## A crystal with a chosen volume per atom among crystals of space group P-43m

The question was which of 13 crystals of space group P-43m comes to a volume per atom of 8.8 Å³, within 0.7 Å³. I calculated the volume per atom one candidate at a time with PBE in VASP 6.6.1. The mean atomic mass was known beforehand for all candidates, and I have listed it in the table below.

```
candidate  mean atomic mass (u)
In4H3                        66
Al4As3N                      43
Zr3SiO8                      36
NbC4                         28
AlGa3Sb4                     90
HfWS4                        82
Si7P                         28
SnSe4                        87
AsSe4                        78
Nb3B5                        42
Sc5S                         43
SnP4                         49
WC4                          46
```

Among crystals of space group P-43m, a higher mean atomic mass has mostly gone with a larger volume per atom in earlier results, which helped decide which candidate to try. The first candidate was Sc5S, with a volume per atom of 27.7 Å³. That is too high, so next I took a crystal with a lower mean atomic mass: NbC4, whose mean atomic mass is 28 u. It gave 9.3 Å³. This is therefore the crystal the search was meant to find, reached after two runs.